We search 15 crystals of two elements for a mean nearest-neighbour distance of 2.585 Å, within 0.020 Å, calculating one candidate at a time with PBEsol+SOC in VASP 6.6.1.

The table gives the mean atomic mass of each candidate, which we know from the start:

| candidate | mean atomic mass (u) |
|---|---|
| Ag3Pd (Cu3Au type) | 108 |
| HfS2 (P4_2/nmc) | 81 |
| ZrSe (WC type) | 85 |
| TaMo3 (Fm-3m) | 117 |
| TaAl3 (I4/mmm) | 65 |
| SiGe3 (P-3m1) | 61 |
| AlSb (zinc blende) | 74 |
| TaGe (zinc blende) | 127 |
| TaRh (P4/mmm) | 142 |
| Ag3Pt (Cu3Au type) | 130 |
| HfSe (WC type) | 129 |
| SiO2 (Fd-3m) | 20 |
| TiSe (WC type) | 63 |
| SiGe3 (P-4m2) | 61 |
| PbTe (rock salt) | 167 |

We lean on a trend from earlier results. In crystals of two elements, the ones with a higher mean atomic mass mostly show a larger mean nearest-neighbour distance, and that tells us where to look.

Our first calculation, for TaMo3, gives a mean nearest-neighbour distance of 2.738 Å. That lands too high. We choose ZrSe, which has a lower mean atomic mass of 85 u, and get 2.721 Å. The result is above the target, so we go for a lower mean atomic mass. With AlSb, at 74 u, we get 2.671 Å. Since we're above the target, we try TaAl3, with its lower mean atomic mass of 65 u. It gives 2.709 Å. With TaAl3, we move further from the target instead of closer. So mean atomic mass doesn't decide everything, and we go on. Since we're above the target, we try SiGe3 (P-3m1), with its lower mean atomic mass of 61 u. It gives 2.413 Å. That is too low, so we pick a crystal with a higher mean atomic mass: TiSe, at 63 u, which gives 2.571 Å. That matches what we want, so this crystal is our answer.